### Exercise: a search through films with (100) faces for a chosen band gap

The task is to find, among 10 films with (100) faces, a crystal whose band gap is 2.00 eV within 0.20 eV. We use PBEsol in CP2K and calculate one candidate after the other. Earlier calculations give the mean nearest-neighbour distance of each candidate, listed in the table below.

| candidate | crystal structure | film | mean nearest-neighbour distance (Å) |
|---|---|---|---|
| CsCSN(100) | Pnma | 4.1 Å | 1.78 |
| NiPtSi2(100) | Pmn2_1 | 5.2 Å | 2.30 |
| GeTe(100) | – | 12 Å, Ge at the surface | 2.80 |
| HfO2(100) | P4_2/nmc | 10.7 Å | 2.01 |
| PtIrGe2(100) | Pmn2_1 | 3.7 Å | 2.49 |
| TiAl3(100) | I4/mmm | 5.7 Å | 2.71 |
| Al5Ag(100) | C2/m | 7.1 Å | 2.83 |
| ZnSiN2(100) | Pna2_1 | 10.5 Å | 1.77 |
| GaIn2SbAs2(100) | Imm2 | 8.8 Å | 2.57 |
| LaTiSi2(100) | Pmn2_1 | 5.6 Å | 2.62 |

To choose the next candidate, we use a trend seen in earlier results for films with (100) faces: those with a larger mean nearest-neighbour distance mostly have a smaller band gap. For LaTiSi2(100), our first candidate, the calculation gives 0.00 eV. We need a higher result, which points to a smaller mean nearest-neighbour distance. NiPtSi2(100), with 2.30 Å, gives 0.00 eV. That is too low, so the next candidate should have a smaller mean nearest-neighbour distance: ZnSiN2(100), with 1.77 Å. It gives 2.05 eV. That is close enough to the target of 2.00 eV, so the search ends with this crystal after three runs.